### Crystals that contain rhenium screened by formation energy

The question was which of 11 crystals that contain rhenium had a formation energy of -0.275 eV/atom, within 0.030 eV/atom. It was answered by r2SCAN+D3(BJ) calculations in the unnamed plane-wave code, one candidate after another.

Known values of mean atomic mass for the candidates are listed below.

```
candidate    structure  mean atomic mass (u)
ReSnS4           P-6m2                    72
ReWTe2S2         P-6m2                   115
ReMo3Se2S6          Cm                    69
Nb3ReSe8            Cm                    91
NbReMoS6            Cm                    63
Y2ReO5            P4/n                    56
ReW2MoS8          P3m1                    76
ReTeS              R3m                   115
ReSeS              R3m                    99
Hf2ReWSe3S5         Pm                    94
ReWS4            P-6m2                    83
```

The choice of the next candidate was guided by earlier results for crystals that contain rhenium: in these, a higher mean atomic mass was mostly found together with a higher formation energy.

1. The search started from NbReMoS6, which gave -1.073 eV/atom.
2. The value fell short of the target, so the search moved to a higher mean atomic mass, taking ReWS4 (83 u). It gave -0.701 eV/atom.
3. A straight line through the last two results put the target at a mean atomic mass of about 106 u. Of the crystals left, ReSeS came nearest (99 u), and it gave -0.273 eV/atom.

This crystal met the target of -0.275 eV/atom and was therefore the one sought.